The task here is to find the strain along [001] under uniaxial stress that brings the mean nearest-neighbour distance of Si7Ge3Sn2 (Cm) to 2.4150 Å, with a tolerance of 0.0010 Å. The answer comes from calculations with PET-MAD-S 1.6 using UPET 0.3.1. Calculations are available only at the following settings: -1.5, 0, +1.5 and +3 %.

We start at 0 % and obtain 2.4229 Å. The value so far is too high. Since stretching a crystal usually moves its atoms apart, the next setting should lie on the side this indicates, so we try -1.5 %. It gives 2.4153 Å. That is close enough to 2.4150 Å, and the search stops after two runs.